### Finding the biaxial strain in the (001) plane that gives TlAgI2 (I4/mcm) a target minimum direct gap

We looked for the biaxial strain in the (001) plane that brings the minimum direct gap of TlAgI2 (I4/mcm) to 1.85 eV (tolerance 0.01 eV), calculating with HSE06@PBE in GPAW. Relaxation of the structures had been done with PBEsol ahead of these runs. Calculations can only be run at the following settings: -1, -0.5, 0, +0.5 and +1 %.

The run at 0 % comes out at 1.83 eV.

This falls short of the target. To find the direction, a second run at −0.5 % was needed, and it gives 1.85 eV.

Close enough to 1.85 eV, so the search is complete.